**Finding a crystal with a given effective hole mass among crystals of space group P3m1**

The question is which of 9 crystals of space group P3m1 has an effective hole mass of 0.32 mₑ, within 0.02 mₑ. The effective hole mass is calculated for one candidate at a time, with mBJ in VASP 6.6.1. The crystal structures had been relaxed beforehand with a different method, PBE.

Earlier calculations give the minimum direct gap of each candidate. The table lists them.

```
candidate	minimum direct gap (eV)
ZnPbTeSe	2.2
Zn6Hg2SeS7	2.0
AlGa2SbP2	0.5
YAlN2	3.6
BeCd2SeS2	2.1
ZnSiN2	1.2
Al3SbAs2	1.3
ZnHgS2	1.6
HfSi3C4	1.6
```

Among crystals of space group P3m1, a larger minimum direct gap mostly goes with a larger effective hole mass. Earlier results show this. We use it to choose the next candidate. First, YAlN2 is calculated. Its effective hole mass is 2.31 mₑ. Since the result is too high, the next candidate has a smaller minimum direct gap. It is AlGa2SbP2, whose minimum direct gap is 0.5 eV. The calculation gives 0.27 mₑ. This is below the target. A larger minimum direct gap should help. ZnSiN2 has a minimum direct gap of 1.2 eV, and its result is 0.83 mₑ. The closest result of the search was 0.27 mₑ, found for AlGa2SbP2. By the guiding rule and the values obtained, the wanted minimum direct gap lies between 0.5 eV and 1.2 eV. None of the untried candidates reaches that range. The search ends at this point.